### Finding the share of Te replaced by Se that gives CdTe (zinc blende) a target volume per atom

This page tracks a search for the share of Te replaced by Se that brings the volume per atom of CdTe (zinc blende) to 28.0 Å³ within 0.3 Å³, with each run done in VASP 6.6.1 at the PBEsol level. Only the settings 0, 25, 50, 75 and 100 % are available for runs, so the search is limited to these.

The first run, at 50 %, gives 31.1 Å³. Since the value is too high and one point alone gives no direction, we try 75 % next, which yields 29.7 Å³. That moved in the right direction without reaching the target, so we continue to 100 % and get 28.2 Å³. That is close enough to the target of 28.0 Å³, and no further runs are needed.